Screening of crystals that contain arsenic for minimum direct gap

The aim is to find, among 9 crystals that contain arsenic, one with a minimum direct gap of 0.24 eV to within 0.05 eV. Candidates are calculated one after another using PBE+D3(BJ) in VASP. The geometries come from an earlier relaxation with PBE. Listed below is the mean atomic mass of each candidate, known before the search.

```
candidate,mean atomic mass (u)
AlAs (wurtzite),51
Ca4LiGaAs4 (Cm),54
Na2LiGaAs2 (Cmce),45
Al3In2As5 (C2),69
Al3Ga2As3P2 (Imm2),51
Al4InAs2P3 (Cm),47
Ga3AlAs4 (Amm2),67
AlGa7As8 (Cm),70
Al6Sb3AsP2 (Cm),55
```

Previous results show a trend within crystals that contain arsenic: a higher mean atomic mass mostly goes with a smaller minimum direct gap. The search uses this to choose.

The first candidate is Ga3AlAs4, with a calculated minimum direct gap of 0.39 eV. This is too high, so a crystal with a higher mean atomic mass comes next: AlGa7As8, whose mean atomic mass is 70 u. It gives 0.26 eV. In total two runs were needed to find the crystal that was looked for.